For In2Ge2O7 (C2/m), the change in volume per atom depends on the pressure. We look for the setting that gives -5.50 %, within 0.30 %, using PBE in VASP. Only a fixed set of settings can be run: 2.5, 5, 7.5 and 10 GPa.

At 2.5 GPa, the starting point, the value comes out as -1.87 %.

The first setting tried was the outermost one available. The value it produced was too high. Only one direction is left open. The next run uses 7.5 GPa and returns -5.30 %. This is within the tolerance of the target, so the search ends after two runs.